Using UPET with PET-OMat-S, we vary the thickness of a film with (110) faces for CdS (zinc blende) until its mean nearest-neighbour distance comes to 2.507 Å, within 0.003 Å. We can run the calculation at 4.2, 8.4, 12.6 and 16.8 Å, but not at any other setting.

At 4.2 Å, the first result is 2.482 Å. Run one was made at the edge of the available settings. Its value was too low, which leaves settings on one side only. Setting 12.6 Å comes next and gives 2.523 Å. The target sits between the runs at 4.2 Å and 12.6 Å. At 8.4 Å, between them, the value is 2.508 Å. That meets the target of 2.507 Å within the tolerance. The search ends after three runs.